Which strain along [110] under uniaxial stress gives CsCdF3 (cubic perovskite) a volume per atom of 18.97 Å³, within 0.01 Å³? To find out, we ran PBE calculations in Quantum ESPRESSO 7.5 at several settings. The available settings for this search are -2, -1, 0, +1 and +2 %, so the answer has to be taken from these alone.

Starting at -2 %, we obtain 18.69 Å³. Because stretching a crystal usually gives it more volume, a result that is too low tells us which side of the range to try next. We therefore choose 0 % and obtain 18.83 Å³. A straight line through the last two runs reaches the target at about +2.0 %. The nearest available setting is +2 %, which gives 18.97 Å³. Since this matches the target of 18.97 Å³ within the tolerance, no further runs are needed.